We have 13 crystals of space group P-42m and want one whose Debye temperature is 284.2 K, give or take 10.0 K. The Debye temperature is calculated with MACE at the MACE-MPA-0 level, one crystal at a time. We can make use of the mean atomic mass, which is known for every candidate and given in this table.

| candidate | mean atomic mass (u) |
|---|---|
| AlGaIn2N4 | 47.8 |
| Zn4TeSeS2 | 66.5 |
| AlGaIn2P4 | 56.3 |
| Si6SnC | 37.4 |
| Zn4TeSeO2 | 62.5 |
| ZnCdHg2S4 | 88.4 |
| Sc2Ga5InN8 | 41.6 |
| AlGaIn2As4 | 78.3 |
| AlGaIn2Sb4 | 101.7 |
| Zn4TeSe2O | 70.4 |
| Ca2ZnCdO4 | 40.2 |
| CaBe6CdS8 | 28.9 |
| Si6SnPb | 61.8 |

In earlier results for crystals of space group P-42m, the mean atomic mass and the Debye temperature mostly move in opposite directions, with a higher mean atomic mass going with a lower Debye temperature. This tells us which candidate to pick.

We begin with Sc2Ga5InN8, which gives a Debye temperature of 473.1 K. Since the value is too high, we look for a higher mean atomic mass. ZnCdHg2S4 has 88.4 u, and its result is 200.2 K. Using a linear estimate from the last two results, the target should lie at a mean atomic mass of about 74.0 u. The nearest candidate left is Zn4TeSe2O, at 70.4 u, which gives 226.4 K. Too low. Following the rule of thumb, we move to a lower mean atomic mass and try Si6SnPb (61.8 u), which gives 289.4 K. That falls within the tolerance, so the search among the crystals is complete.